This section determines which biaxial strain in the (0001) plane brings the band gap of Al5Sb4As (R3m) to 0.30 eV within 0.01 eV, using PBEsol in VASP 6.6.1. Calculations are available only at -2, -1, 0, +1 and +2 %.

Beginning at 0 %, the calculation returns 0.39 eV. This is too high, and a single run does not show which direction lowers it, so a second run is made at −2 %. It gives 0.46 eV. A straight line through the previous two results crosses the target at about +2.6 %. Taking the nearest available setting, +2 %, yields 0.29 eV. This satisfies the tolerance around the target 0.30 eV, and the search concludes after three runs.

The table that follows gives each run from the preceding description in chronological order.

| strain (%) | band gap (eV) |
|---|---|
| 0 | 0.39 |
| −2 | 0.46 |
| 2 | 0.29 |